This example asks at which biaxial strain in the (10-10) plane the density of Si7Sn5 (P3m1) equals 4.040 g/cm³, to within 0.008 g/cm³. We answer it by calculations in VASP 6.6.1 with PBE. Calculations are available only at the following settings: -1.6, -0.8, 0, +0.8 and +1.6 %.

The first run, at +0.8 %, gives 4.091 g/cm³.

The value so far is too high. Since stretching a crystal usually lowers its density, the next setting should lie on the side this indicates, so we try +1.6 %. It gives 4.045 g/cm³.

This is within the tolerance of the target, so the search ends here.